Finding the strain along [001] under uniaxial stress that gives IrSi2 (fluorite) a desired uniaxial stress

The question addressed here is at which strain along [001] under uniaxial stress the uniaxial stress of IrSi2 (fluorite) reaches 0.28 GPa, within 0.08 GPa, and it is answered by PBEsol calculations in VASP. Calculations are available only at -2.4, -1.2, +1.2 and +2.4 %, so the answer can be given only in terms of these settings.

The search begins at +2.4 %, where the calculation yields 0.80 GPa. The present value is too high. Given that more stretching needs more tensile stress, the appropriate step is towards -1.2 %, and the run at that setting returned -0.26 GPa. A straight line through the last two runs reaches the target at about +0.6 %. The nearest available setting is +1.2 %, which gives 0.24 GPa. The result is thus within the tolerance, which concludes the search after three runs.

The complete sequence of runs set out above is given in the table below, from the first calculation to the last.

```
strain (%)  uniaxial stress (GPa)
2.4                          0.80
-1.2                        -0.26
1.2                          0.24
```